At which share of As replaced by Sn does the lattice parameter b of Al8SbAs7 (C2) reach 5.7744 Å, within 0.0080 Å? You answer this with r2SCAN calculations in the unnamed code. You can run the calculation only at 0, 3.57, 7.14 and 14.29 %.

The first run, at 0 %, gives 5.7394 Å. Since the first run sits at an end of the available range and falls short of the target, the search continues on the one side that is left. The next run uses 3.57 % and gives 5.7783 Å. That meets the target within the tolerance. The search ends here, after two runs. Exactly 5.7744 Å corresponds to about 3.21 %, interpolated between the runs.